Finding a crystal with a given bulk modulus among crystals of space group Cm that contain nitrogen

There are 16 crystals of space group Cm that contain nitrogen to choose from. The aim is a bulk modulus of 172.85 GPa, within 9.00 GPa. Candidates are calculated one after the other with PET-OMAD-S in UPET.

Earlier calculations give the formation energy for every candidate. The following table lists them.

\begin{tabular}{lr}
\hline
candidate & formation energy (eV/atom) \\
\hline
Al2Ga2SbN3 & -0.4298 \\
Zr5HfC3N3 & -1.5234 \\
WMo2N3 & -0.5513 \\
Sc2Al3InN6 & -1.2162 \\
In5AsP2N2 & -0.0237 \\
Al2PN & -0.7543 \\
YScIn2N4 & -0.8810 \\
Y3Sc4N7 & -1.9519 \\
Al2B3P4N & -0.1941 \\
Sc3Al2InN6 & -1.3305 \\
ScGa4InN6 & -0.6629 \\
Al3Ga3As2N4 & -0.6595 \\
Al3Ga3SbN5 & -0.5551 \\
Ta5WN6 & -1.1521 \\
Sc3Ga2InN6 & -1.0132 \\
GaAlN2 & -1.0497 \\
\hline
\end{tabular}

Earlier results for crystals of space group Cm that contain nitrogen show a pattern. Those with a higher formation energy mostly have a lower bulk modulus. This guides the choice of candidates.

We begin with Sc2Al3InN6. The result is 195.60 GPa. The result lies above the target. We therefore turn to a crystal with a higher formation energy: GaAlN2, at -1.0497 eV/atom. Its value is 189.33 GPa. A linear estimate from the last two results points to a formation energy near -0.6121 eV/atom. The closest candidate left is Al3Ga3As2N4, with -0.6595 eV/atom. Its value is 133.79 GPa. A straight line through the last two results puts the target at a formation energy of about -0.9339 eV/atom. Of the remaining candidates, YScIn2N4 comes nearest, at -0.8810 eV/atom. It gives 171.21 GPa. This crystal meets the requirement, and the search ends.